I wanted to know at which strain along [100] under uniaxial stress the mean nearest-neighbour distance of Al2Ga3InN6 (Cm) reaches 1.934 Å, within 0.001 Å. I answered this with calculations using MACE-MPA-0 in MACE. Calculations are possible at -2, -1, 0, +1 and +2 % only, and at no other setting.

A first calculation at 0 % gives 1.942 Å. So far the value is too high. Since stretching a crystal usually moves its atoms apart, I moved to -1 %, which gives 1.938 Å.

Drawing a straight line through the last two points puts the target at about -2.0 %. At -2 %, the closest available setting, the result is 1.934 Å. This is within the tolerance, so I ended the search here.

For reference, I give every run in the table below, in the order of calculation.

| strain (%) | mean nearest-neighbour distance (Å) |
|---|---|
| 0 | 1.942 |
| -1 | 1.938 |
| -2 | 1.934 |